This example asks at which thickness of a film with (010) faces the ionisation energy of Al4Sb2AsP (Cm) equals 5.654 eV, to within 0.010 eV. We answer it by calculations in VASP with HSEsol. Before these calculations, the structures had been relaxed with another method, HSE06. Calculations are available only at the following settings: 4.1, 6.2, 8.3 and 10.4 Å.

The first run, at 4.1 Å, gives 5.901 eV. Since the first run already sat at one end of the range of settings and its value was too high, the remaining candidates all lie on one side of it. Of these, 8.3 Å comes next, and it gives 5.632 eV. The target lies between the results at 4.1 Å and 8.3 Å, so the next run is at 6.2 Å, between the two. It gives 5.660 eV. This lies close enough to the target, and we stop here.